The question was which of 13 films that contain lithium has a band gap of 3.70 eV, to within 0.20 eV. I calculated the band gap for one candidate at a time with PBE in Quantum ESPRESSO 7.5.

From earlier calculations, the mean nearest-neighbour distance of each candidate is as follows:

| candidate | crystal structure | film | mean nearest-neighbour distance (Å) |
|---|---|---|---|
| LiNbO2(11-20) | P6_3/mmc | 7.3 Å | 1.9894 |
| LiInCdNi(110) | F-43m | 6.8 Å | 2.7180 |
| Li2AgBi(0001) | – | 8 Å, Ag at the surface | 2.6730 |
| Li2CN2(100) | I4/mmm | 7.4 Å | 1.5483 |
| LiPbIO(010) | C2/m | 6.1 Å | 2.1456 |
| LiMg2(0001) | P6_3/mmc | 22.7 Å | 3.0783 |
| LiI(110) | rock salt | 4.3 Å | 2.6912 |
| LiCoO2(11-20) | R-3m | 7.1 Å | 1.9175 |
| Li2HfF6(11-20) | P-31m | 7.5 Å | 1.8978 |
| LiCuPd2(110) | Heusler | 10.6 Å | 2.5672 |
| Li2TaNbO6(010) | Amm2 | 13.3 Å | 1.8978 |
| Li3Sb(0001) | P6_3/mmc | 8.3 Å | 2.6596 |
| LiP5(100) | Pna2_1 | 10.5 Å | 2.2725 |

Among films that contain lithium, a larger mean nearest-neighbour distance usually goes with a smaller band gap, at least in earlier results. That steered which candidates I picked. First up was Li3Sb(0001), at 1.12 eV. The value falls short, which calls for a smaller mean nearest-neighbour distance. LiCoO2(11-20), with 1.9175 Å, gave 0.00 eV. So LiCoO2(11-20) broke the rule of thumb by moving away from the target, and the mean nearest-neighbour distance isn't all that matters. The search carries on from here. Being below the target, this pointed towards a smaller mean nearest-neighbour distance, so I took Li2CN2(100) next, with a mean nearest-neighbour distance of 1.5483 Å, and got 3.56 eV. So this is the crystal in question, and the search ended after three runs.